Using r2SCAN in the unnamed code, we look for the share of K replaced by Cs that brings the volume per atom of KNaSe (half-Heusler) to 32.61 Å³, with a tolerance of 0.40 Å³. The available settings are limited to 0, 25, 50, 75 and 100 %.

We start at 25 % and get 34.30 Å³. That is too high, and a single run doesn't tell us which way to go, so a second run is made at 0 %. It gives 32.35 Å³. The result is close enough to the target, so we are done after two runs.